The mean nearest-neighbour distance of Cd2TeS (R3m) depends on the pressure. Which pressure gives 2.6046 Å, within 0.0010 Å? PBEsol calculations in SIESTA are used to find out. Runs are available only at 0, 0.5, 1 and 1.5 GPa.

The first run is at 0 GPa. It gives 2.6259 Å. The value is too high, and pressure usually brings the atoms closer together. So 1 GPa comes next. It gives 2.6117 Å.

A linear estimate from the last two runs puts the target at about 1.50 GPa. The next run is at 1.5 GPa, the nearest setting. Result: 2.6051 Å. This is within the tolerance. The search ends.

The runs above are collected in the following table, oldest first.

| pressure (GPa) | mean nearest-neighbour distance (Å) |
|---|---|
| 0 | 2.6259 |
| 1 | 2.6117 |
| 1.5 | 2.6051 |